At what share of As replaced by Sb does the lattice parameter a of Al2AsP (R3m) reach 4.010 Å, to within 0.008 Å? We answer this with SevenNet-l3i5 calculations in SevenNet. Since calculations could be done at 0, 25, 50, 75 and 100 % only, the question must be answered among these values.

The first run, at 75 %, gives 4.093 Å.

The value is above the target. With only one point we cannot tell the direction, so we try 25 % as well, which gives 4.011 Å.

This is within the tolerance, so the search ends here.